Which of the crystals of space group P-43m has the wanted electronic permittivity

Question: which of 10 crystals of space group P-43m has an electronic permittivity of 7.936, within 0.200? Electronic permittivity was calculated one candidate at a time with PBEsol in VASP 6.6.1.

The minimum direct gap of each candidate is known from earlier calculations:

\begin{tabular}{lr}
\hline
candidate & minimum direct gap (eV) \\
\hline
NbCu3S4 & 2.1 \\
Al3GaP4 & 1.5 \\
Si3SnC4 & 1.8 \\
Ge3C5 & 1.6 \\
MgZn3S4 & 2.3 \\
K4SnS4 & 2.0 \\
Rb4SnS4 & 2.0 \\
NbCu3Se4 & 1.8 \\
Al3BN4 & 3.2 \\
NbCu3Te4 & 1.4 \\
\hline
\end{tabular}

Previous results for crystals of space group P-43m say that a larger minimum direct gap mostly means a lower electronic permittivity, at least within this group. The search relies on that. The calculated electronic permittivity of NbCu3Te4, the first candidate, is 10.686. Too high, so next a crystal with a larger minimum direct gap: K4SnS4 (2.0 eV), which gives 3.703. A straight line through the last two results puts the target at a minimum direct gap of about 1.6 eV. The closest remaining candidate is Ge3C5 (1.6 eV), which gives 8.428. The result is too high. Si3SnC4, whose minimum direct gap is 1.8 eV and so larger, gives 8.027. That is close enough to 7.936 to be within the tolerance, so this crystal is the one sought.